We searched for the biaxial strain in the (001) plane at which the static permittivity of Cs2IBr (Heusler) equals 8.1 to within 0.1. All runs used PBEsol as implemented in VASP. The calculations are limited to -1.6, -0.8, 0, +0.8 and +1.6 %.

The starting point was 0 %, which gave 8.7. Since one run alone gives no direction and the value was too high, a second run followed at +0.8 %. It yielded 9.1. Reversing the direction, we ran next at −1.6 %, which gave 8.1. This meets the tolerance. In total, the search required three runs.